Search among crystals that contain phosphorus for a crystal with a given band gap

I want to find, among 11 crystals that contain phosphorus, one with a band gap of 1.9 eV, within 0.1 eV. I compute the candidates one after another with PBE0@PBE in GPAW 26.7.0. I took the crystal structures from a previous relaxation with r2SCAN. I use the known mean atomic mass of each candidate, given in this table:

```
candidate	structure	mean atomic mass (u)
NaSnP	P6_3mc	58
AlInAsP	Pmm2	62
Al4As3P	Cm	45
AlP	wurtzite	29
Ca2PH3O6	P-62m	18
SrP2C	R-3m	40
GaInAsP	Pmm2	73
B2PN	P-4m2	17
Al5InAs5P	Cm	55
KPO3	R3m	24
GaP	wurtzite	50
```

I guide the choice by a trend seen in earlier results for crystals that contain phosphorus: those with a higher mean atomic mass mostly have a smaller band gap. For the first candidate, Al5InAs5P, the result is 2.8 eV. The value is above the target. I move to GaInAsP, whose mean atomic mass is higher (73 u), and obtain 1.6 eV. A straight line through the last two results puts the target at a mean atomic mass of about 68 u. Among the remaining candidates, AlInAsP comes nearest (62 u). It gives 2.4 eV. I stopped the search after three runs. The results and the search rule point to a mean atomic mass between 62 u and 73 u for a crystal with a value near 1.9 eV, yet no candidate I have not yet computed lies in this interval. Of the crystals computed, GaInAsP came closest, with 1.6 eV.